Searching crystals of space group I-4m2 that contain germanium for a chosen band gap

We have 8 crystals of space group I-4m2 that contain germanium and want one whose band gap is 0.49 eV, give or take 0.10 eV. The band gap is calculated with SIESTA at the LDA level, one crystal at a time. These calculations start from crystal structures that had been relaxed with another method, namely PBEsol.

We can make use of the mean atomic mass, which is known for every candidate and given in this table.

```
candidate   mean atomic mass (u)
Si4Ge2SnC3                  41.2
PtSiGe                      98.6
Si5Ge                       35.5
Si9Ge                       32.5
HfSi4Ge2C3                  47.2
SiGeO4                      27.5
ZrHfGe2O8                   45.2
CaCoNiGe2                   60.6
```

A helpful pattern from earlier results on crystals of space group I-4m2 that contain germanium is that a higher mean atomic mass usually comes with a smaller band gap. We follow it when choosing.

We begin with HfSi4Ge2C3, which gives a band gap of 0.00 eV.

Too low. Following the rule of thumb, we move to a lower mean atomic mass and try Si4Ge2SnC3 (41.2 u), which gives 0.00 eV.

We are below the target, so we go to Si5Ge, whose mean atomic mass is lower at 35.5 u. This gives 0.47 eV.

That is close enough to the target of 0.49 eV, so the search ends with this crystal.